The search seeks, among 10 crystals of four elements, one with a transverse speed of sound of 2.859 km/s to within 0.090 km/s, calculating each candidate in turn with SevenNet-0 in SevenNet 0.13.0.

Earlier calculations give the following volumes per atom for the candidates.

\begin{tabular}{lrr}
\hline
candidate & structure & volume per atom (Å³) \\
\hline
Sn4BiSb3O14 & R-3m & 13.72 \\
In4SbAsP2 & P-42m & 29.57 \\
Cd7Te4Se2S & Cm & 32.90 \\
LuAl2BiO6 & P4/mmm & 10.41 \\
Mg4ScAlO7 & P6\_3/mmc & 11.62 \\
ZnCdSi2Bi4 & I-4 & 33.18 \\
La2NbCrGe6 & P-3m1 & 20.15 \\
Zr2HfNb2N5 & Cm & 11.77 \\
TaWMoAs3 & P3m1 & 16.85 \\
BaSrIrO4 & I4mm & 15.12 \\
\hline
\end{tabular}

Earlier results for crystals of four elements show that those with a larger volume per atom mostly have a lower transverse speed of sound, which guides the choice of candidates.

For Mg4ScAlO7, the first candidate, the transverse speed of sound comes out as 4.288 km/s. Too high, so the search turns to a larger volume per atom, choosing In4SbAsP2 (29.57 Å³), which gives 1.786 km/s. The last two results, joined by a straight line, point to a volume per atom near 21.87 Å³. Among those left, La2NbCrGe6 at 20.15 Å³ is closest, and it gives 2.203 km/s. Since the value is too low, Sn4BiSb3O14 follows, with its smaller volume per atom of 13.72 Å³. The result is 3.053 km/s. A straight line through the last two results puts the target at a volume per atom of about 15.19 Å³. Of those left, BaSrIrO4 comes nearest (15.12 Å³) and gives 2.204 km/s. The results so far and the search rule place the sought crystal at a volume per atom between 13.72 Å³ and 15.12 Å³, but none of the remaining candidates falls in this range. The closest result, 3.053 km/s, was obtained for Sn4BiSb3O14.